# Finding the strain along [010] under uniaxial stress at which Pb7Te2S5 (C2/m) reaches a target transverse strain

Which strain along [010] under uniaxial stress gives Pb7Te2S5 (C2/m) a transverse strain of 0.34 %, allowing 0.05 %? The answer comes from calculations with PBEsol, run in the unnamed plane-wave code. Runs can only be done at -1.5, -0.75, +0.75 and +1.5 %. Nothing in between is available.

The search begins at +1.5 %, with a result of −0.49 %.

So far the result is too low. It is known that a crystal that is stretched in one direction usually shrinks across it. This points to −0.75 % as the next setting, and it gives 0.24 %.

The last step went the right way but not far enough, so the next run is at −1.5 %. It gives 0.49 %.

The search ends without a setting inside the tolerance. 0.34 % falls between the results for −1.5 % and −0.75 %. Closest: −0.75 %, with 0.24 %. Interpolating linearly between the two gives roughly −1.05 %.